The search concerns 8 films with (110) faces. The aim is to find one with an ionisation energy of 4.51 eV ± 0.20 eV, calculating the candidates one at a time with PBE in GPAW 26.7.0. Earlier calculations provide the following band gap for the candidates.

```
candidate       crystal structure                              film  band gap (eV)
BaSe(110)               rock salt                            14.1 Å           1.71
RbNaHI(110)                  P4mm                             9.2 Å           3.10
Ge5Sn5H4(110)                   –  11 Å, H-capped, H at the surface           0.33
Cs2PbCl6(110)               Fm-3m                             7.7 Å           1.67
MgSnPb4S6(110)               P2/m                             7.2 Å           1.41
BiVO4(110)               I4_1/amd                             5.2 Å           3.19
TiC(110)              zinc blende                            11.7 Å           0.15
RbKAu2(110)               Heusler                             5.8 Å           1.05
```

In earlier results for films with (110) faces, the band gap and the ionisation energy mostly rise together: a larger band gap comes with a higher ionisation energy. The search uses this.

The first candidate is Cs2PbCl6(110). Its ionisation energy comes out as 7.28 eV.

This is too high, so a crystal with a smaller band gap is next: TiC(110), with 0.15 eV. It gives 3.50 eV.

A linear estimate places the target at a band gap of about 0.56 eV. Among those not yet calculated, Ge5Sn5H4(110) comes closest with 0.33 eV. It yields 4.49 eV.

Ge5Sn5H4(110) meets the target with 4.49 eV.